## Identification of a crystal with a given net spin moment per atom among crystals that contain copper

This section searches 11 crystals that contain copper for a net spin moment per atom of 0.383 μB within 0.010 μB, calculating one candidate at a time with rVV10 in the unnamed plane-wave code.

From earlier calculations, the mean nearest-neighbour distance of the candidates is as follows.

```
candidate             mean nearest-neighbour distance (Å)
HfCuGe2O5 (P3m1)                                     2.03
CoCuSe2 (P-4m2)                                      2.42
VCuH4O4 (P-1)                                        1.18
In2CuO4 (spinel)                                     2.10
CuH12C4Br2N20 (P4nc)                                 1.25
CuH12C4I2N20 (P4nc)                                  1.26
Cu3GeO4 (Cm)                                         1.95
CuH12C4N20F2 (P4nc)                                  1.22
TiCu (NiAs type)                                     2.49
CrCoCuS4 (P222)                                      2.19
CsLiCuF4 (P4/mmm)                                    2.16
```

Within crystals that contain copper, those with a larger mean nearest-neighbour distance have in earlier results mostly shown a larger net spin moment per atom. The next candidate is chosen with this in mind.

The search begins with In2CuO4. Its net spin moment per atom is 0.143 μB.

The value lies below the target. Choosing a larger mean nearest-neighbour distance, the next candidate is TiCu at 2.49 Å, giving 0.384 μB.

The crystal sought has thereby been found, after two runs in total.